Setting biaxial strain in the (0001) plane to obtain a target bulk modulus for B2SbP (R3m)

The question was which biaxial strain in the (0001) plane gave B2SbP (R3m) a bulk modulus of 103.14 GPa, within 1.00 GPa. It was answered with calculations using PBEsol in Quantum ESPRESSO 7.5. Only the settings 0, +1, +2 and +3 % were available for the runs.

The first run, at 0 %, gave 128.89 GPa. A value that was too high came from the first run, which had used the setting at the end of the range. The search therefore continued with +2 % on the only side left, and this run gave 111.57 GPa. A linear estimate from the last two runs put the target at about +3.0 %, so the next run was made at the nearest available setting, +3 %. It gave 103.49 GPa. This was within the tolerance of the target, and the search ended after three runs.